I searched for the pressure that gave SrHfAl2O6 (R32) a volume per atom of 10.28 Å³ within 0.01 Å³, calculating each setting with PBE in SIESTA. I was limited to runs at 0, 1.5, 3 and 4.5 GPa, so no intermediate settings were tried.

Starting at 0 GPa, I got 10.54 Å³. Since pressure lowers the volume per atom and the current value was too high, the next run went to 1.5 GPa. That run gave 10.45 Å³.

A straight line through the last two runs reached the target at about 4.3 GPa. The nearest available setting was 4.5 GPa, which gave 10.28 Å³. That matched the target of 10.28 Å³ within the tolerance, so I stopped.